Finding the right biaxial strain in the (0001) plane for the volume per atom of LaMg2Ni9 (R-3m)

The goal is to find the biaxial strain in the (0001) plane at which the volume per atom of LaMg2Ni9 (R-3m) comes to 13.17 Å³, give or take 0.02 Å³. The tool for this is PBEsol, run in VASP. The calculations could be run only at -1, -0.5, 0, +0.5 and +1 %.

The search begins at -1 %, which gives 12.99 Å³.

A known effect guides the next step: stretching a crystal usually gives it more volume. The value so far is too low. So the search moves to 0 %. That run gives 13.16 Å³.

It lies within the tolerance of the target. No further run is needed.